The task: find the biaxial strain in the (100) plane at which Si4GeSnC2 (Pm) has a volume per atom of 16.774 Å³, give or take 0.050 Å³. Calculations with SevenNet-0, run in SevenNet, will answer it. For this question, the allowed settings are 0, +1.5, +3 and +4.5 %. A run at any other setting is not possible.

As a first run, we take 0 %. This gives 16.149 Å³. So far the value is too low. Since stretching a crystal usually gives it more volume, the next setting should lie on the side this points to, so we try +1.5 %. It gives 16.447 Å³. Using a straight line through the two latest results, the estimate is about +3.1 %. The closest setting we can use is +3 %, and it yields 16.755 Å³. Since this lies within the tolerance, no further runs are needed.